In this exercise we ask at which pressure the volume per atom of KNbO3 (R3m) reaches 13.069 Å³, within 0.030 Å³. We answer it with PW91 calculations in SIESTA 5.4.2. Keep in mind that results can be obtained for 0, 2, 4 and 6 GPa only, so those are the settings we can check.

As a starting point we take 4 GPa, which gives 12.919 Å³. So far the result is too low. Here it helps that pressure lowers the volume per atom. Following that, we move to 0 GPa, which gives 13.303 Å³. A linear estimate from the last two runs puts the target at roughly 2.4 GPa. The nearest setting we can use is 2 GPa, which gives 13.087 Å³. We are within the tolerance now, and the search stops.